### Adjusting pressure to reach a chosen mean nearest-neighbour distance in CsF (rock salt)

This workflow looks for the pressure that brings the mean nearest-neighbour distance of CsF (rock salt) to 2.91 Å, allowing a deviation of 0.01 Å, and answers the question with SevenNet-0 calculations in SevenNet. Runs are possible only at the following settings: 0, 1, 2, 3 and 4 GPa.

The search begins at 0 GPa, where the calculation gives 3.06 Å.

The value obtained so far is too high. Because pressure usually brings the atoms closer together, the search moves to 2 GPa, which gives 2.97 Å.

From the last two points, a linear estimate places the target at roughly 3.3 GPa. The run at 3 GPa, the closest setting on offer, returns 2.94 Å.

Following a straight line through the previous two runs, the target should lie near 4.0 GPa. The nearest setting that can be used is 4 GPa, and it yields 2.91 Å.

Since the result falls inside the tolerance, the search is complete after four runs.